In this exercise, the effective electron mass of 12 crystals that contain silicon is calculated one candidate at a time, using WC in SIESTA, until one comes within 0.01 mₑ of 0.09 mₑ.

Earlier calculations have already provided the band gap for all the candidates, which are listed here.

| candidate | structure | band gap (eV) |
|---|---|---|
| ZnAu2SiS4 | I-4 | 0.7 |
| Zn2SiSnN4 | Pc | 1.4 |
| In4SiO8 | C2/m | 0.9 |
| Si3Ge3N8 | Pm | 3.1 |
| ZnSiO3 | R32 | 3.3 |
| MgZnSiO4 | Cm | 2.6 |
| MgCdSi2As4 | I-4 | 1.0 |
| Na2SiO3 | Cmc2_1 | 3.9 |
| SiPb2O4 | I4/mmm | 1.4 |
| Zr3Si3N8 | Pm | 1.8 |
| SiGeSn2O8 | P-1 | 1.0 |
| ScInSiGeO7 | P1 | 3.2 |

To guide the choice, we rely on earlier results for crystals that contain silicon: where the band gap is larger, the effective electron mass is mostly larger as well.

The search begins with MgZnSiO4, for which the result is 0.35 mₑ.

The value lies above the target, and the next choice is therefore MgCdSi2As4, with a smaller band gap of 1.0 eV. Its result is 0.09 mₑ.

That is within the tolerance, so the search ends here after two runs.